Strain along [001] under uniaxial stress needed for a chosen transverse strain in Si3Ge4Sn (P-4m2)

We look for the strain along [001] under uniaxial stress at which Si3Ge4Sn (P-4m2) has a transverse strain of −0.268 %. A deviation of up to 0.060 % is accepted. Each run is a GFN1-xTB calculation with tblite. The list of possible settings is fixed: -1.6, -0.8, +0.8 and +1.6 %. Runs at other settings are not possible.

Run 1 is at −0.8 % and gives 0.282 %. So far the result is too high. From physics, a crystal that is stretched in one direction usually shrinks across it. The next setting is chosen on the side this points to. +0.8 % gives −0.279 %. At +0.8 %, the result of −0.279 % is close enough to −0.268 %. We stop here after two runs. An interpolation between runs places the exact value of −0.268 % at about +0.769 %.